### Candidates from crystals of space group C2/m that contain oxygen for a given band gap

Target: a band gap of 2.4 eV, within 0.1 eV, for one of 10 crystals of space group C2/m that contain oxygen. Calculations are done one at a time with PBE in the unnamed plane-wave code.

Each candidate already has a calculated volume per atom. These are:

<table>
<tr><th>candidate</th><th>volume per atom (Å³)</th></tr>
<tr><td>HfSi3O2</td><td>14.3</td></tr>
<tr><td>Hf2NbO2</td><td>16.3</td></tr>
<tr><td>Hf2B2O</td><td>12.6</td></tr>
<tr><td>Sn3O4</td><td>19.4</td></tr>
<tr><td>Si3GeO8</td><td>8.4</td></tr>
<tr><td>FeO</td><td>10.9</td></tr>
<tr><td>Ga2O3</td><td>11.0</td></tr>
<tr><td>Mg2CdO3</td><td>11.0</td></tr>
<tr><td>Cd3Hg2O5</td><td>16.3</td></tr>
<tr><td>Zr2TiO6</td><td>13.0</td></tr>
</table>

Earlier results for crystals of space group C2/m that contain oxygen show that those with a larger volume per atom mostly have a smaller band gap. This guides the choice. Run 1 is Sn3O4. Result: 0.0 eV. To bring the value up, Zr2TiO6 is chosen (volume per atom 13.0 Å³, smaller). Result: 2.4 eV. This is the crystal that was looked for, so the search stops here.